The search covers 9 crystals of four elements, with the aim of finding a band gap on the k-point mesh of 1.9 eV (tolerance 0.1 eV). Candidates were calculated one after another with PBE+U in VASP. Gaps under 0.1 eV are given as zero.

The table below lists the formation energy of each candidate as known from earlier calculations.

| candidate | structure | formation energy (eV/atom) |
|---|---|---|
| LiLa4VO8 | Cmmm | -3.424 |
| Nb4Fe3O12F2 | R-3m | -2.553 |
| MnAgP2O7 | P2_1 | -2.250 |
| EuIr2SiGe | P4/nmm | -0.730 |
| Na2MnGeO5 | P4/nmm | -1.956 |
| CrInCo2O5 | P6_3/mmc | -1.626 |
| YV2BiO8 | I-4m2 | -2.680 |
| RbHfNiO4 | Imm2 | -2.311 |
| NaTiNiO4 | Imma | -2.234 |

Within crystals of four elements, earlier results link a higher formation energy to a smaller band gap on the k-point mesh in most cases. The candidates were chosen on this basis.

Starting with CrInCo2O5, the band gap on the k-point mesh comes out as 1.0 eV. Too low. Moving to a lower formation energy, the next candidate is RbHfNiO4 (-2.311 eV/atom), which yields 1.9 eV. With this result within the tolerance, the search is complete. It required two runs.